Which of 9 crystals of space group P3m1 has a bulk modulus of 261 GPa, within 5 GPa? Candidates are calculated one by one, using r2SCAN in the unnamed code.

Previous calculations provide the mean nearest-neighbour distance for each candidate, as follows.

| candidate | mean nearest-neighbour distance (Å) |
|---|---|
| AlGa2In3N6 | 2.00 |
| Ga2PN | 2.07 |
| GaIn3As4 | 2.57 |
| WPN | 1.84 |
| GaNiCu | 2.47 |
| TiAlAg | 2.82 |
| Si7Ge5 | 2.38 |
| HfRuN | 2.15 |
| Rb2KNb3O9 | 2.07 |

The selection draws on earlier results for crystals of space group P3m1, in which a larger mean nearest-neighbour distance has mostly been accompanied by a lower bulk modulus.

TiAlAg was calculated first and gives 109 GPa. Next comes Ga2PN, chosen for its smaller mean nearest-neighbour distance of 2.07 Å because the last result was too low, and it yields 116 GPa. The value falls short of the target. We therefore moved to WPN, whose mean nearest-neighbour distance is smaller at 1.84 Å, and obtained 259 GPa. This is the crystal sought, and the search ends after three runs.